The aim is to find the biaxial strain in the (0001) plane at which the volume per atom of C (P6_3/mmc) reaches 5.452 Å³, within 0.020 Å³. Calculations with rSCAN in GPAW answer this. Only the settings -2, -1, 0, +1 and +2 % are accessible in the calculations.

At +1 %, the result is 5.726 Å³. The last result was too high. The correction follows from the fact that stretching a crystal usually gives it more volume. The next run was made at -1 %. This gave 5.503 Å³. The change was in the right direction but insufficient. The search continues at -2 %, which yields 5.394 Å³. The settings -2 % and -1 % are adjacent in the available range. The target, 5.452 Å³, falls between their results. Neither result is within the tolerance, so no setting meets the target. The nearest result comes from -1 % and is 5.503 Å³. Linear interpolation between the two places the target at about -1.5 %.